Control of the lattice parameter a of ZrN (rock salt) through the share of N replaced by C

This section finds the share of N replaced by C that gives ZrN (rock salt) a lattice parameter a of 4.710 Å, within 0.006 Å. All runs used PET-OMat-S as implemented in UPET. Only 0, 25, 50, 75 and 100 % are available as settings for the runs.

The run at 25 % gives 4.624 Å.

Since the result is too low, we tried 50 % to see the trend. It gives 4.652 Å.

The value moved toward the target but did not reach it. The next run, at 75 %, gives 4.681 Å.

The linear estimate is 100 %. The nearest setting we can use is 100 %. It gives 4.710 Å.

This lies within the tolerance, which ends the search after four runs.